Using VASP and PBEsol, the band gap of 14 crystals that contain scandium is calculated one candidate at a time until a value of 0.955 eV within 0.080 eV is found. Values of formation energy from earlier calculations are available for all candidates. They are given below.

| candidate | structure | formation energy (eV/atom) |
|---|---|---|
| Sc2AlGaAs4 | Amm2 | -0.5138 |
| Y3ScO6 | P3m1 | -3.6048 |
| La2ScInO6 | P4/mmm | -2.8704 |
| ScH2 | fluorite | -0.7583 |
| ScNi2Se3F | P-6m2 | -1.1518 |
| Sc2Al2GaSb5 | Imm2 | -0.1905 |
| Sc2CuAgO4 | P-6m2 | -2.3927 |
| ScGaP2 | P3m1 | -0.6058 |
| LuMg3Sc2 | P-3m1 | -0.0238 |
| ScTaC2 | Fd-3m | -0.7525 |
| Sc2AlInN4 | Cmmm | -1.2439 |
| ScAlGaInS6 | Cm | -1.0215 |
| ScCuW2O8 | C2/c | -2.2944 |
| Sc2SnPbO6 | R32 | -2.3752 |

For crystals that contain scandium, earlier results indicate that the band gap is mostly smaller where the formation energy is higher. Candidates are chosen accordingly.

The first candidate is Sc2AlInN4, with a calculated band gap of 0.830 eV. As the last value lies below the target, ScCuW2O8, with a lower formation energy of -2.2944 eV/atom, follows. It yields 0.844 eV. A lower formation energy is sought because the last value is too low. The candidate Sc2CuAgO4 (-2.3927 eV/atom) is taken and gives 1.990 eV. A higher formation energy is sought because the last value is too high. The candidate Sc2SnPbO6 (-2.3752 eV/atom) is taken and gives 0.981 eV. This is the crystal that was looked for. The search is concluded after four runs.